The aim here is to find the biaxial strain in the (001) plane at which NbSF2 (P4/mmm) has a density of 3.617 g/cm³ to within 0.020 g/cm³. We address this with PBEsol in ABINIT 10.8.3. Runs are available at -4.5, -3, -1.5 and 0 % and at no other settings.

Beginning at 0 %, we find 3.520 g/cm³.

The value so far is too low. Since stretching a crystal usually lowers its density, the next run moved to -1.5 %, which gave 3.622 g/cm³. The result falls within the tolerance, so this setting is the one we keep.